My question here is simple: what share of Pb replaced by Sn brings the density of LaPb3 (Cu3Au type) to 10.1 g/cm³, give or take 0.2 g/cm³? To find out, I ran LDA calculations in CP2K. Only the following settings could be computed: 0, 33.3, 66.7 and 100 %.

The first calculation, at 66.7 %, comes out at 9.0 g/cm³. The result is too low, and I do not yet know which way to turn. At 0 %, I get 11.2 g/cm³. By a straight line through the last two points, the target should lie around 33 %. At 33.3 %, the nearest setting, the result is 10.1 g/cm³. That is close enough to the target of 10.1 g/cm³, so the search ends after three runs.